**Which pressure gives the wanted density for BaNaNbBiO6 (F-43m)**

I looked for the pressure at which BaNaNbBiO6 (F-43m) has a density of 6.822 g/cm³, within 0.030 g/cm³. The runs used PBEsol in Quantum ESPRESSO. The calculations can only be done at 0, 4, 8, 12 and 16 GPa, so those are the values to pick from.

The first run, at 0 GPa, gave 6.362 g/cm³. The value is too low. From physics, pressure raises the density. So the next run uses 8 GPa. The result is 6.696 g/cm³. Drawing a straight line through the last two points gives about 11.0 GPa. The closest I could run was 12 GPa, which gave 6.842 g/cm³. This lies within the tolerance of the target. The search took three runs.

For reference, this is the full list of runs in the order they were done.

| pressure (GPa) | density (g/cm³) |
|---|---|
| 0 | 6.362 |
| 8 | 6.696 |
| 12 | 6.842 |